**Search among crystals that contain cadmium for a crystal with a given band gap**

Candidates from 9 crystals that contain cadmium are calculated one by one with vdW-DF-cx in VASP 6.6.1 until one has a band gap of 0.371 eV within 0.090 eV. Structural relaxation was carried out beforehand with r2SCAN.

The mean atomic mass of each candidate is already known:

| candidate | structure | mean atomic mass (u) |
|---|---|---|
| Cd4TeSe3 | Cm | 101.77 |
| CdCN2 | R-3m | 38.11 |
| Cd4HgTe5 | I-4 | 128.82 |
| CdHgSeS | Ima2 | 106.01 |
| ZnCd2C3N6 | C2/m | 34.19 |
| TlCd2AgSe4 | I-42m | 106.62 |
| Cd2SeS | P3m1 | 83.96 |
| Y2CdS4 | spinel | 59.78 |
| AlCd2AgSe4 | I-42m | 84.44 |

Previous results for crystals that contain cadmium link a higher mean atomic mass mostly to a smaller band gap, and the choice is based on this.

CdHgSeS comes first and gives 0.000 eV. Too low. The next candidate has a lower mean atomic mass: AlCd2AgSe4, at 84.44 u, gives 0.744 eV. The straight line through the last two results reaches the target near a mean atomic mass of 95.25 u. The nearest candidate left is Cd4TeSe3 (101.77 u), with 0.258 eV. The search ended with no match. The guiding rule and the results so far place the mean atomic mass of the wanted crystal between 84.44 u and 101.77 u. No untried candidate lies in this interval. Closest result: Cd4TeSe3, with 0.258 eV.